Tuning the uniaxial stress of Sc2Al2InN5 (Immm) by strain along [100] under uniaxial stress

Using UPET with PET-OMat-S, we searched for the strain along [100] under uniaxial stress that brought the uniaxial stress of Sc2Al2InN5 (Immm) to 5.811 GPa, within a tolerance of 1.000 GPa. Only the settings -3, -1.5, +1.5 and +3 % were available for the calculations.

The starting point was -1.5 %, with a result of -6.091 GPa.

The result was too low, so the next setting was taken on the side indicated by the relation that more stretching needs more tensile stress. +3 % was then calculated, giving 10.390 GPa.

Drawing a straight line through the last two points gave an estimate of about +1.7 %. The nearest available setting was +1.5 %, which gave 5.442 GPa.

This met the target of 5.811 GPa within the tolerance, completing the search after three runs.